## Finding a crystal with a given minimum direct gap among crystals of three elements

The question here is which of 15 crystals of three elements has a minimum direct gap of 0.7 eV, within 0.1 eV. The minimum direct gap is calculated with HSE06+D3(BJ) in VASP 6.6.1, one candidate at a time. All crystal structures were first relaxed with r2SCAN, and the calculations were then done on those structures. The table below gives the mean atomic mass of every candidate, which is known beforehand.

\begin{tabular}{lrr}
\hline
candidate & structure & mean atomic mass (u) \\
\hline
SrGeO3 & cubic perovskite & 41.6 \\
NaBiS2 & Fdd2 & 74.0 \\
BaAgAs & P6\_3/mmc & 106.7 \\
NaZnAs & half-Heusler & 54.4 \\
CsPbI3 & cubic perovskite & 144.2 \\
ZnSnO3 & R32 & 46.4 \\
SrSnO3 & cubic perovskite & 50.9 \\
MgSnO3 & R32 & 38.2 \\
ZnCdO2 & P3m1 & 52.4 \\
LiGe2N3 & Cmc2\_1 & 32.4 \\
Na3PO4 & Pnma & 20.5 \\
NaBiS2 & R-3m & 74.0 \\
CsCaH3 & cubic perovskite & 35.2 \\
Ga3In2P5 & R3m & 59.4 \\
GaBP2 & P-4m2 & 35.6 \\
\hline
\end{tabular}

We rely on a trend seen in earlier results for crystals of three elements. Those with a higher mean atomic mass mostly have a smaller minimum direct gap. First we calculate NaBiS2 (Fdd2), which gives 1.8 eV. The value is too high, which points to a higher mean atomic mass. The next choice, BaAgAs at 106.7 u, yields 0.6 eV. This crystal meets the target of 0.7 eV, and the search stops after two runs.